At what strain along [0001] under uniaxial stress does In6SbAs5 (P3m1) reach a mean nearest-neighbour distance of 2.632 Å, to within 0.001 Å? Calculations with r2SCAN in GPAW answer this. The runs are restricted to -3, -2, -1 and 0 %. No other settings can be used.

A first calculation at 0 % yields 2.652 Å. As stretching a crystal usually moves its atoms apart, and the result so far is too high, -2 % is tried next. It yields 2.632 Å. That is close enough to the target of 2.632 Å, and the search stops after two runs.